## Density of states near the Fermi level of GaCo (CsCl type) as a function of thickness of a film with (110) faces

At which thickness of a film with (110) faces does the density of states near the Fermi level of GaCo (CsCl type) come to 0.69 states/eV per atom, within 0.02 states/eV per atom? Calculations with PBE in GPAW give the answer. Results can be looked up for the settings 6.1, 8.2, 10.2 and 12.2 Å, but not for any intermediate setting.

A first calculation at 12.2 Å yields 0.60 states/eV per atom. The first run was made at an extreme setting, and the result was below the target. Only one side of the range is left to try. With 8.2 Å the value is 0.81 states/eV per atom. With the target somewhere between the results at 8.2 Å and 12.2 Å, the next run goes to 10.2 Å and gives 0.68 states/eV per atom. This meets the target within the tolerance. In total the search took three runs.

The runs described so far are summarised below, in the order in which they were made.

```
thickness (Å)  DOS within 0.2 eV of the Fermi level (states/eV per atom)
12.2                                                                0.60
8.2                                                                 0.81
10.2                                                                0.68
```